I ran MS2 in VASP to find the biaxial strain in the (001) plane at which AlGa2As3 (I-4m2) reaches a volume per atom of 22.98 Å³. The tolerance was 0.06 Å³. I can only run it at -2.4, -1.2, 0, +1.2 and +2.4 %.

The first run, at +2.4 %, gives 23.25 Å³. Right now the value is too high. Since stretching a crystal usually gives it more volume, I moved to 0 %. The value there is 22.72 Å³.

From the last two runs, a linear estimate gives about +1.2 %. The closest available choice is +1.2 %. The result there is 22.94 Å³. This one is within the tolerance. The search is finished.